**Identifying a crystal with a given volume per atom among crystals of space group Cmmm**

Using PW91 in VASP, we calculated the volume per atom for one candidate at a time in order to find which of 12 crystals of space group Cmmm reaches 15.0 Å³ within 0.3 Å³.

Below, the candidates are listed together with their previously known mean atomic mass.

```
candidate	mean atomic mass (u)
SiGeO4	27.45
NbAl6W	54.83
TiSiO4	23.32
Re2MoO9	51.03
TaW	182.39
ZrSiO4	30.55
TaW5	183.36
TaGe	126.79
SnSiO4	35.13
Ti3TaW4	132.49
NbW5	168.68
MoTe2O9	41.26
```

Earlier data for crystals of space group Cmmm suggest that the mean atomic mass and the volume per atom vary together: where the mean atomic mass is higher, the volume per atom is mostly larger as well. The choice of candidates followed this pattern.

1. The initial candidate was NbAl6W, whose volume per atom came out at 15.6 Å³.
2. With the result above the target, the search moved to MoTe2O9, whose mean atomic mass is lower at 41.26 u, and obtained 15.0 Å³.

This crystal thus satisfies the target of 15.0 Å³ and concludes the search.